# Finding the strain along [0001] under uniaxial stress that gives ZrNbC2 (R-3m) a target uniaxial stress

At which strain along [0001] under uniaxial stress does the uniaxial stress of ZrNbC2 (R-3m) reach -3.2 GPa, within 0.6 GPa? Calculations with PBE in VASP 6.6.1 answer this. Only the settings -1.5, -0.75, +0.75 and +1.5 % are available for runs.

At +0.75 %, the first calculation gives 3.1 GPa.

So far the value is too high. Given that more stretching needs more tensile stress, -1.5 % is run next and produces -6.3 GPa.

The last two runs give a linear estimate of about -0.76 %, so the next run is at -0.75 %, the nearest available setting. It gives -3.1 GPa.

That is close enough to -3.2 GPa, and no further runs are made.

The following table gives every run in order of execution.

| strain (%) | uniaxial stress (GPa) |
|---|---|
| 0.75 | 3.1 |
| -1.5 | -6.3 |
| -0.75 | -3.1 |